# Reaching a target surface energy for Bi (R-3m) by varying the thickness of a film with (11-20) faces

This section asks which thickness of a film with (11-20) faces gives Bi (R-3m) a surface energy of 0.329 J/m², within 0.010 J/m². Each run is a PBEsol calculation in VASP. The choice is restricted to the settings 4.5, 9.1, 13.6 and 18.1 Å, since runs are possible at these values only.

The search begins at 18.1 Å, with a result of 0.526 J/m².
With the first run already at an end of the range and its value too high, there was just one direction left to go. Moving that way to 13.6 Å gave 0.491 J/m².
The step helped, though not enough. Continuing to 9.1 Å gives 0.424 J/m².
That moved toward the target without reaching it, so the next run goes further, to 4.5 Å, and gives 0.330 J/m².
With the result inside the tolerance around the target of 0.329 J/m², the search is complete.

The following table brings together each of the runs described above, kept in their original order.

```
thickness (Å)  surface energy (J/m²)
18.1                           0.526
13.6                           0.491
9.1                            0.424
4.5                            0.330
```